**Finding a crystal with a wanted Young's modulus among crystals of space group P1 that contain chlorine**

A Young's modulus of 20.8 GPa, within 0.3 GPa, is wanted from one of 8 crystals of space group P1 that contain chlorine. Calculations with PET-OMat-S+D3(BJ) in UPET test the candidates one after another.

The volume per atom of every candidate is known from earlier calculations. The table lists them.

| candidate | volume per atom (Å³) |
|---|---|
| Rb2Au2I3Cl3 | 34.75 |
| Mg2Zn2Br3Cl5 | 23.39 |
| YTaBr5Cl3 | 31.23 |
| Cd4AsPCl2 | 28.27 |
| Rb2Au2ICl5 | 31.08 |
| YTaBr7Cl | 32.14 |
| YTaBr2Cl6 | 29.37 |
| TaNbBr5Cl3 | 27.56 |

Among crystals of space group P1 that contain chlorine, those with a larger volume per atom mostly have a lower Young's modulus, according to earlier results. The search follows this. We start with YTaBr7Cl, which gives 13.1 GPa. The value is too low. Next comes Cd4AsPCl2, whose volume per atom is smaller, at 28.27 Å³. It gives 20.8 GPa. So this crystal is the one. The search took two runs.